### Finding the pressure that gives BaIBr (half-Heusler) the wanted mean nearest-neighbour distance

For BaIBr (half-Heusler), the mean nearest-neighbour distance should come to 3.38 Å, within 0.01 Å, and the task is to find the pressure that does this. Calculations are made with MACE-MPA-0+D3(BJ) in MACE 0.3.16. For reference, the settings that can be run are 0, 2, 4 and 8 GPa. Values in between cannot be computed directly.

At 4 GPa the result is 3.33 Å. So far the result is too low. It is known that pressure usually brings the atoms closer together. That points to 2 GPa as the next setting, and it gives 3.38 Å. With this result inside the tolerance, the search is complete after two runs.